**Finding the strain along [010] under uniaxial stress at which Ba2ZrTiO6 (P4/mmm) reaches a chosen volume per atom**

For Ba2ZrTiO6 (P4/mmm), the question is what strain along [010] under uniaxial stress gives a volume per atom of 13.84 Å³, within 0.01 Å³. Runs at different settings were calculated in the unnamed plane-wave code with r2SCAN+D3(BJ)-ATM. Calculations can only be carried out at the following settings: 0, +1, +2 and +3 %.

The value at 0 %, the first setting tried, is 13.70 Å³.

Because stretching a crystal usually gives it more volume, and the value at this point is too low, it makes sense to move to +2 %. This run gave 13.84 Å³. The result is within the tolerance, so the search is complete after two runs.